Searching germanium vacancies in crystals that contain oxygen for a given defect formation energy

The goal is to find, among 9 germanium vacancies in crystals that contain oxygen, a crystal whose defect formation energy is 11.828 eV to within 0.300 eV. The defect formation energy was computed with PBEsol in Quantum ESPRESSO, candidate by candidate.

For each candidate, the maximum shift of a host atom is already available from earlier calculations:

| candidate | crystal structure | defect | max. shift of a host atom (Å) |
|---|---|---|---|
| Si2GeO6 | C2 | Ge vacancy, cell of 35 atoms | 0.3 |
| SrGe2PbO6 | P4/mmm | Ge vacancy, cell of 29 atoms | 0.9 |
| SiGeO4 | I-4 | Ge vacancy, cell of 29 atoms | 1.0 |
| ZrGe3O8 | Pmmm | Ge vacancy (site 3 of 3), cell of 35 atoms | 0.6 |
| GeSnO4 | Cmmm | Ge vacancy, cell of 23 atoms | 0.2 |
| GeO2 | P3_221 | Ge vacancy, cell of 26 atoms | 0.6 |
| Mg2SiGeO6 | R3 | Ge vacancy, cell of 39 atoms | 0.3 |
| PbGeO3 | cubic perovskite | Ge vacancy, cell of 39 atoms | 0.5 |
| TiGeO4 | F-43m | Ge vacancy, cell of 23 atoms | 0.1 |

Earlier results for germanium vacancies in crystals that contain oxygen show that a larger maximum shift of a host atom mostly goes with a lower defect formation energy, so that's a useful guide for picking the next candidate. The first calculation is for the Ge vacancy in SiGeO4. It gives 9.239 eV. Too low. Moving to a smaller maximum shift of a host atom, the next candidate is the Ge vacancy in GeO2 (0.6 Å), which gives 11.995 eV. This one meets the target of 11.828 eV, so the search ends here after two runs.